### Target work function of HfSnSe4 (single layer): search over share of Se replaced by S

Sought: the share of Se replaced by S that gives HfSnSe4 (single layer) a work function of 5.819 eV, within 0.020 eV. All runs were made with PBEsol in GPAW 26.7.0. No settings other than 0, 37.5, 50 and 75 % were considered in the calculations.

First, a run at 75 % is performed, giving 6.196 eV.
A value that was too high was obtained in the first run, which used one of the two extreme settings. The remaining candidates all lay on one side, and 50 % was taken next. The result was 6.097 eV.
The direction of the last step was correct, but the step was too small. A run at 37.5 %, further in the same direction, gives 6.068 eV.
Continuing in the same direction, a run at 0 % is made, as the last step fell short. It yields 5.811 eV.
This value lies within the tolerance, so the search was concluded after four runs.